Calculations with PBE in CP2K 2026.2 are carried out on 9 crystals of three elements, one at a time, to find one with a band gap of 0.773 eV, within 0.030 eV.

Values of the formation energy from earlier calculations are available for each candidate and are shown in the table below.

\begin{tabular}{lrr}
\hline
candidate & structure & formation energy (eV/atom) \\
\hline
LuCo3P2 & P6/mmm & -0.7447 \\
ZnCd4Te5 & Imm2 & -0.4635 \\
Hf2As2S & P-3m1 & -0.8111 \\
AlInPt5 & P4/mmm & -0.4461 \\
AlCuAg2 & I-4m2 & -0.0402 \\
ZrSn2N4 & Pm & -0.1829 \\
Ti2SeN2 & Cmc2\_1 & -1.2286 \\
NaCoO2 & R3m & -1.2711 \\
HfMoSi & P3m1 & -0.1023 \\
\hline
\end{tabular}

For crystals of three elements, previous results indicate that the band gap is mostly smaller where the formation energy is higher. The next candidate is chosen on this basis. Starting with NaCoO2, the result obtained is 0.881 eV. This is too high, so a crystal with a higher formation energy is chosen next: Ti2SeN2, with a formation energy of -1.2286 eV/atom. It gives 0.796 eV. This crystal is therefore the one sought, and the search ends after two runs.